At which pressure does the density of Ge (diamond) reach 5.193 g/cm³, within 0.030 g/cm³? Calculations with PBE in GPAW 26.7.0 answer this. We can compute the crystal only at 0, 2, 4 and 8 GPa.

Starting at 0 GPa, we get 5.025 g/cm³.

The value so far is too low. Since pressure raises the density, the next run moves to 2 GPa, which gives 5.182 g/cm³. This result lies close enough to the target of 5.193 g/cm³, and the search ends after two runs.